## Finding a target elastic constant C11 among crystals with the rock-salt structure

The goal is an elastic constant C11 of 257.6 GPa, within 20.0 GPa. The candidates are 12 crystals with the rock-salt structure. We calculate them one after the other with PET-MAD-S 1.6, using UPET 0.3.1.

Earlier calculations provide one more number per candidate, the mean nearest-neighbour distance. See the table.

```
candidate  mean nearest-neighbour distance (Å)
GaAs                                      2.66
YTe                                       3.08
PbTe                                      3.28
LaO                                       2.57
LaBi                                      3.33
LiBr                                      2.73
PbS                                       2.99
PbSe                                      3.09
LaSe                                      3.05
ZrN                                       2.30
InS                                       2.82
NbC                                       2.25
```

For crystals with the rock-salt structure, earlier results show that a larger mean nearest-neighbour distance mostly goes with a lower elastic constant C11. We use this to pick the next candidate. We start with InS. Its elastic constant C11 comes out as 97.3 GPa. The result is too low. Next comes a crystal with a smaller mean nearest-neighbour distance. We take LaO (2.57 Å) and get 233.8 GPa. The value is below the target. So the next crystal should have a smaller mean nearest-neighbour distance. ZrN has 2.30 Å, and it gives 477.9 GPa. The target was 257.6 GPa. Based on the results and the rule behind the search, the mean nearest-neighbour distance of the wanted crystal should lie between 2.30 Å and 2.57 Å. No candidate left to try has a mean nearest-neighbour distance there. The nearest value came from LaO: 233.8 GPa.